### Finding the pressure that gives Ca2TaBiO6 (P2_1/c) a chosen mean nearest-neighbour distance

Calculations with PBEsol in VASP 6.6.1 are used to find the pressure at which the mean nearest-neighbour distance of Ca2TaBiO6 (P2_1/c) comes to 2.0519 Å, within 0.0020 Å. The choice is limited to 0, 4, 8 and 16 GPa, since these are the only settings at which runs can be made.

The first run, at 4 GPa, gives 2.0877 Å. It is known that pressure usually brings the atoms closer together. As the value obtained so far is too high, the search moves to 8 GPa, and the result there is 2.0748 Å. The last two results, joined by a straight line, reach the target at about 15.1 GPa. A run at 16 GPa, the nearest setting, gives 2.0526 Å. This is within the tolerance of the target, so the search ends after three runs.